Pressure as a control on the mean nearest-neighbour distance of ScNi (CsCl type)

The task is to find the pressure at which the mean nearest-neighbour distance of ScNi (CsCl type) reaches 2.666 Å, within 0.003 Å, using LDA calculations in GPAW 26.7.0. The available settings were limited to 0, 4, 8 and 12 GPa.

The first run, at 8 GPa, gives 2.620 Å. So far the result is too low, and because pressure usually brings the atoms closer together, the search moves to 0 GPa. There the calculation gives 2.668 Å. With this value inside the tolerance, the search stops after two runs. For exactly 2.666 Å, interpolation between the runs gives about 0.33 GPa.